The question is simple to state: what pressure gives NiRu3 (Pmmm) a mean nearest-neighbour distance of 2.5741 Å, to within 0.0010 Å? Calculations with PET-OMat-S in UPET provide the answer. I can only run the calculation at the following settings: 0, 2.5, 5 and 7.5 GPa.

I start with a run at 0 GPa and obtain 2.5826 Å. My result is too high at this point. Since pressure usually brings the atoms closer together, the next setting should be 2.5 GPa. It gives 2.5746 Å. This is within the tolerance, so the search ends here.